## Biaxial strain in the (0001) plane as a control parameter for the band gap of K2BaMgP2O8 (P-3m1)

The biaxial strain in the (0001) plane at which the band gap of K2BaMgP2O8 (P-3m1) reaches 6.456 eV, within 0.008 eV, was determined from r2SCAN calculations performed with VASP. The available settings are restricted to -1.5, -1, -0.5 and 0 %.

A value of 6.299 eV resulted from the initial run at 0 %. The first run was performed at an end of the range of settings and fell short of the target. The remaining candidates therefore lay on one side only, and the calculation was repeated with -1 %, giving 6.405 eV. The target is reached at about -1.48 % according to a straight line through the last two results. At -1.5 %, the closest available setting, 6.456 eV was found. The search was completed after three runs, the setting -1.5 % giving 6.456 eV, which satisfies the target.